## Tuning the uniaxial stress of LiYAgP2 (Pmmm) by strain along [010] under uniaxial stress

Task: find the strain along [010] under uniaxial stress at which LiYAgP2 (Pmmm) has a uniaxial stress of 1.1 GPa (tolerance 0.2 GPa). Method: vdW-DF-cx, in SIESTA. Given: calculations can be carried out at -2, -1, +1 and +2 % and at no intermediate or further setting.

Starting at +2 %: 2.1 GPa. It is known that more stretching needs more tensile stress. With the value too high, the search moves to -1 %, which gives -0.9 GPa. A straight line through the last two runs reaches the target at about +1.0 %. The nearest available setting is +1 %, which gives 1.1 GPa. This is close enough to the target, and the search ends here after three runs.